# Candidate selection for a required substitution energy among point defects in crystals that contain boron

We require a crystal, from 14 point defects in crystals that contain boron, whose substitution energy is 2.04 eV (tolerance 0.20 eV). Each candidate is calculated in turn with VASP 6.6.1 at the r2SCAN level.

Earlier calculations give the following values of distance to the site's neighbours for the candidates.

```json
[
  {"candidate": "BaB6", "crystal structure": "Pm-3m", "defect": "Sr-doped, cell of 28 atoms", "mean distance to neighbours (Å)": 3.127},
  {"candidate": "SrB6", "crystal structure": "Pm-3m", "defect": "La-doped, cell of 56 atoms", "mean distance to neighbours (Å)": 3.073},
  {"candidate": "AgBC4N4", "crystal structure": "P-43m", "defect": "Se-doped, cell of 40 atoms", "mean distance to neighbours (Å)": 1.690},
  {"candidate": "Mo3B2", "crystal structure": "P4/mbm", "defect": "Nb-doped, cell of 30 atoms", "mean distance to neighbours (Å)": 2.644},
  {"candidate": "AlBP2", "crystal structure": "P3m1", "defect": "Si-doped, cell of 36 atoms", "mean distance to neighbours (Å)": 2.342},
  {"candidate": "ZrB2", "crystal structure": "P6/mmm", "defect": "C-doped, cell of 24 atoms", "mean distance to neighbours (Å)": 1.789},
  {"candidate": "BN", "crystal structure": "zinc blende", "defect": "C-doped, cell of 54 atoms", "mean distance to neighbours (Å)": 1.577},
  {"candidate": "AlBSb2", "crystal structure": "R3m", "defect": "Si-doped, cell of 28 atoms", "mean distance to neighbours (Å)": 2.693},
  {"candidate": "KNa2BN2", "crystal structure": "I4/mmm", "defect": "Cu-doped, cell of 30 atoms", "mean distance to neighbours (Å)": 2.210},
  {"candidate": "InBP2", "crystal structure": "R3m", "defect": "Te-doped, cell of 28 atoms", "mean distance to neighbours (Å)": 2.265},
  {"candidate": "MoB", "crystal structure": "Cmcm", "defect": "Mn-doped, cell of 28 atoms", "mean distance to neighbours (Å)": 2.317},
  {"candidate": "YB2C2", "crystal structure": "P4/mbm", "defect": "Ta-doped, cell of 40 atoms", "mean distance to neighbours (Å)": 2.641},
  {"candidate": "VB2", "crystal structure": "P6/mmm", "defect": "Ta-doped, cell of 24 atoms", "mean distance to neighbours (Å)": 2.346},
  {"candidate": "Ru2B3", "crystal structure": "P6_3/mmc", "defect": "Ag-doped, cell of 40 atoms", "mean distance to neighbours (Å)": 2.280}
]
```

In point defects in crystals that contain boron, earlier calculations show the substitution energy tending to be lower when the distance to the site's neighbours is larger. Candidates are chosen with this in mind. The first candidate is Mn-doped MoB, with a substitution energy of 0.29 eV. Next comes C-doped ZrB2, chosen for its smaller distance to the site's neighbours of 1.789 Å because the last result was too low, and it yields 1.92 eV. This is the crystal sought, and the search ends after two runs.